### Finding the shear strain between [001] and [010] at which Zn2SiGeN4 (P2_1) reaches the wanted band gap

Using GLLB-SC in GPAW 26.7.0, I looked for the shear strain between [001] and [010] that brings the band gap of Zn2SiGeN4 (P2_1) to 4.21 eV, to within 0.01 eV. These values were computed on structures that had already been relaxed with r2SCAN. I should say that runs are possible at 0, +2.25, +4.5 and +6.75 % and at nothing in between.

I started at 0 %, which gave 4.24 eV. Next comes +2.25 %, with a result of 4.21 eV. The reason for this choice is that the first run, at an end of the available settings, gave a value that was too high, which leaves only one side open. That meets the target within the tolerance, so there was no need to go further. In all, the search used two runs.